Finding a wanted density of states near the Fermi level among crystals of space group F-43m that contain mercury

The task is to find which of 11 crystals of space group F-43m that contain mercury has a density of states near the Fermi level of 0.317 states/eV per atom, within 0.060 states/eV per atom. The density of states near the Fermi level is calculated for one candidate at a time, with PBEsol in VASP 6.6.1. The mean nearest-neighbour distance of every candidate is known from earlier calculations. It is listed below.

\begin{tabular}{lr}
\hline
candidate & mean nearest-neighbour distance (Å) \\
\hline
Zn2InHg & 2.9600 \\
Ag2HgGe & 2.8863 \\
Ag2HgSn & 2.9729 \\
MgAgHgSn & 3.0155 \\
Li2HgBi & 3.0601 \\
CaLiAlHg & 2.9413 \\
Zn2HgPb & 3.0291 \\
LiNdMgHg & 3.1223 \\
Ag2HgSi & 2.8512 \\
Zn2HgSn & 2.9752 \\
ErYCdHg & 3.1851 \\
\hline
\end{tabular}

The candidates are crystals of space group F-43m that contain mercury. For such crystals of space group F-43m that contain mercury, earlier results link a larger mean nearest-neighbour distance with a higher density of states near the Fermi level in most cases. The choice relies on this link.

The search starts with Zn2HgPb. The result is 0.412 states/eV per atom. That is too high. The next candidate has a smaller mean nearest-neighbour distance. It is MgAgHgSn, with a mean nearest-neighbour distance of 3.0155 Å. It gives 0.486 states/eV per atom. Against the rule of thumb, MgAgHgSn moved the value away from the target. The mean nearest-neighbour distance does not settle everything. The search carries on. Since the last result is too high, Zn2HgSn is chosen next for its smaller mean nearest-neighbour distance of 2.9752 Å. The calculation gives 0.388 states/eV per atom. A straight line through the last two results puts the target at a mean nearest-neighbour distance of about 2.9460 Å. Of the remaining candidates, CaLiAlHg comes nearest, at 2.9413 Å. It gives 0.185 states/eV per atom. The last two results define a straight line. It reaches the target at a mean nearest-neighbour distance of roughly 2.9633 Å. Zn2InHg, at 2.9600 Å, is the nearest remaining crystal. It yields 0.354 states/eV per atom. The match is found. The search ends here, after five runs.